Which of 13 crystals of two elements has a maximum zone-centre phonon frequency without LO shift of 583.3 cm⁻¹, within 50.0 cm⁻¹? To answer this, we calculate the maximum zone-centre phonon frequency without LO shift of one candidate after another with PET-OMAD-S in UPET 0.3.1.

Earlier calculations provide the mean nearest-neighbour distance for every candidate. These values are collected below.

```
candidate,structure,mean nearest-neighbour distance (Å)
Sr2Hg,I4/mmm,3.384
Ti3Ta2,P3m1,2.875
PtP2,Pa-3,2.255
CsBr,CsCl type,3.670
CuAg2,I4/mcm,2.546
ZrH,P4_2/mmc,2.025
HfCu,Cm,2.604
VPt,P4/mmm,2.668
TaCo3,Cu3Au type,2.537
TlPd3,I4/mmm,2.796
Al2Ru,antifluorite,2.511
LaZn5,P6/mmm,2.680
BaN2,I4/mmm,1.709
```

Earlier results for crystals of two elements show that those with a larger mean nearest-neighbour distance mostly have a lower maximum zone-centre phonon frequency without LO shift. This guides the choice of the next candidate.

Starting with CuAg2, we obtain 286.9 cm⁻¹. This is too low, so a crystal with a smaller mean nearest-neighbour distance is taken next: ZrH, with a mean nearest-neighbour distance of 2.025 Å. It gives 1347.6 cm⁻¹. Assuming a straight-line relation between the last two results, we arrive at a mean nearest-neighbour distance of about 2.400 Å. Taking Al2Ru, at 2.511 Å the nearest remaining, we find 324.9 cm⁻¹. Joining the last two results by a straight line, we expect the target at a mean nearest-neighbour distance of roughly 2.388 Å. Among the candidates left, PtP2 (2.255 Å) is nearest, and its result is 489.1 cm⁻¹. Let us summarize the search. Following its rule and the results gathered, one expects the desired crystal to have a mean nearest-neighbour distance no lower than 2.025 Å and no higher than 2.255 Å. Inspection of the remaining candidates shows that none has a mean nearest-neighbour distance in this interval, so the search yields no crystal. For comparison, PtP2 gave the closest value, 489.1 cm⁻¹, over the four runs carried out.